We search 11 crystals that contain niobium for a mean nearest-neighbour distance of 2.8626 Å, allowing 0.0200 Å. The mean nearest-neighbour distance of each candidate is computed separately with HSE12s in the unnamed code. The following table gives the known mean atomic mass for all candidates.

| candidate | mean atomic mass (u) |
|---|---|
| Ta7NbN8 (P-6m2) | 92 |
| NbCr2 (cubic Laves) | 66 |
| Nb2C (P-31m) | 66 |
| TaNb7N8 (P-6m2) | 59 |
| NbW2Si6 (C222) | 70 |
| Nb3In (P4/mmm) | 98 |
| NbMoAs4 (P2/m) | 81 |
| NbS (NiAs type) | 62 |
| TiNbSi4 (F222) | 42 |
| NbN (NiAs type) | 53 |
| Nb2CrMo3 (R-3m) | 88 |

For crystals that contain niobium, earlier results link a higher mean atomic mass to a larger mean nearest-neighbour distance in most cases. Candidates are picked with this in mind.

1. The first candidate is Ta7NbN8, and its mean nearest-neighbour distance comes out as 2.1916 Å.
2. The result falls short of the target. We move to a higher mean atomic mass and take Nb3In (98 u), which yields 2.8596 Å.

That meets the target of 2.8626 Å within the tolerance. The search ends here, after two runs.